For HgZnTe2 (Cm), the share of Zn replaced by Cd giving a lattice parameter c of 7.5679 Å, within 0.0200 Å, was sought. The runs used r2SCAN in GPAW. Runs were available for 0, 33.3, 66.7 and 100 %, and only for these.

The run at 100 % came first and yielded 7.6033 Å. With the first run at the end of the range and its value too high, only one direction was left to search. The run at 33.3 % followed and returned 7.4516 Å.

Since the results at 33.3 % and 100 % bracketed the target, the next run was at 66.7 %, which lies between them. The result was 7.5190 Å. For the target of 7.5679 Å, the search stopped at the neighbouring settings 66.7 % and 100 %, whose results lay on opposite sides of it and outside the tolerance. Of these, 100 % came closer, with 7.6033 Å. A straight-line estimate between the two gave about 86 %.

All runs are collected in the table below, in the sequence in which they were performed.

\begin{tabular}{lr}
\hline
share replaced (\%) & c (Å) \\
\hline
100 & 7.6033 \\
33.3 & 7.4516 \\
66.7 & 7.5190 \\
\hline
\end{tabular}